## Finding the pressure that gives Sc3InB (Pm-3m) the wanted mean nearest-neighbour distance

For Sc3InB (Pm-3m), we search for the pressure that gives a mean nearest-neighbour distance of 2.48 Å, with a tolerance of 0.01 Å. The calculations use PBEsol in ABINIT 10.8.3. The available settings are 0, 3, 6 and 12 GPa. Nothing in between can be computed.

Starting at 6 GPa, we obtain 2.46 Å. A value that is too low has to be corrected, and because pressure usually brings the atoms closer together, the correction means going to 0 GPa. That run gives 2.51 Å.

A linear estimate from the last two runs points to about 3.6 GPa. We take 3 GPa, the closest available setting, and get 2.48 Å. That falls within the tolerance, so the search is finished.

Below is the full list of runs, kept in the order in which they were made.

| pressure (GPa) | mean nearest-neighbour distance (Å) |
|---|---|
| 6 | 2.46 |
| 0 | 2.51 |
| 3 | 2.48 |